**Biaxial strain in the (0001) plane required for a target mean nearest-neighbour distance in Sb (R-3m)**

At which biaxial strain in the (0001) plane does the mean nearest-neighbour distance of Sb (R-3m) come to 2.8904 Å, within 0.0020 Å? Calculations with LDA in Quantum ESPRESSO are used to answer this. Only the following settings can be computed: -2.4, -1.2, 0, +1.2 and +2.4 %.

The initial run is at 0 %. It gives 2.9106 Å.

The next run uses −1.2 % and gives 2.8991 Å. It was chosen because the value so far is too high and stretching a crystal usually moves its atoms apart.

A linear estimate based on the last two runs gives roughly −2.1 %. The next run uses −2.4 %, nearest to that, and yields 2.8905 Å.

The value falls inside the tolerance, which ends the search.